For NiSi2 (fluorite), runs with PBE in Quantum ESPRESSO search for the pressure that brings the volume per atom to 12.81 Å³, within 0.06 Å³. At settings other than 0, 4, 8, 12 and 16 GPa, no runs can be done.

The search begins at 0 GPa, with a result of 13.45 Å³.

So far the result is too high. Because pressure lowers the volume per atom, the search turns to 4 GPa. The run there gives 13.10 Å³.

A straight line through the last two runs reaches the target at about 7.3 GPa. The nearest available setting, 8 GPa, gives 12.80 Å³.

This falls within the tolerance, so the search for 12.81 Å³ ends with three runs.